Using SIESTA 5.4.2 at the PBEsol+D3 level, we search for the biaxial strain in its plane at which the film height of CdI2 (single layer) equals 3.47 Å within 0.01 Å. The set of settings at which runs were possible comprises -3, -1.5, 0, +1.5 and +3 % and no others.

At +1.5 %, the first result is 3.42 Å. The value lies below the target. To establish the direction of change, a second run at −1.5 % is made, giving 3.53 Å. A straight line through the last two runs reaches the target at approximately +0.1 %. The nearest available setting, 0 %, gives 3.48 Å. This value lies within the tolerance, and the search therefore ends after three runs.